We look for the share of S replaced by Se that brings the density of Tl3AsS3 (R3m) to 6.902 g/cm³ (tolerance 0.030 g/cm³), calculating with r2SCAN in the unnamed plane-wave code. The calculations can be run at 0, 33.3, 66.7 and 100 % and at no other settings.

At 66.7 %, the calculation gives 7.084 g/cm³. The result lies above the target. To find the direction, a second run at 0 % follows, giving 6.724 g/cm³. A straight line through the two latest runs hits the target near 33 %, so the next run is at 33.3 %. It gives 6.893 g/cm³. That is close enough to the target of 6.902 g/cm³, and no further runs are needed.